This search looked for the biaxial strain in the (0001) plane at which Zn3AlInO6 (R3m) had a density of 5.784 g/cm³, within 0.010 g/cm³. All runs used PET-OMAD-S in UPET 0.3.1. The available settings were -3, -2, -1 and 0 %, and no runs were made at other values.

The first run, at 0 %, gave 5.714 g/cm³. So far the value had been too low. It is established that stretching a crystal usually lowers its density, so −2 % was chosen for the next run, and it gave 5.849 g/cm³. Drawing a straight line through the last two results gave about −1.0 % for the target. The run at −1 %, the nearest possible setting, gave 5.781 g/cm³. That result was close enough to 5.784 g/cm³, so the search stopped after three runs.